**Biaxial strain in the (0001) plane and the mean nearest-neighbour distance of Ga5As4P (R3m)**

The aim is to find the biaxial strain in the (0001) plane at which the mean nearest-neighbour distance of Ga5As4P (R3m) reaches 2.448 Å, within 0.001 Å. This is determined by calculations with CHGNet 0.3.0 in the chgnet package. Calculations can be carried out only at the following settings: -1, 0, +1 and +2 %.

Starting at 0 %, the calculation gives 2.445 Å. At this stage the result was too low. It is known that stretching a crystal usually moves its atoms apart. Accordingly, the search moved to +1 %, where the calculated value was 2.448 Å. This result lies within the tolerance, and the search ended.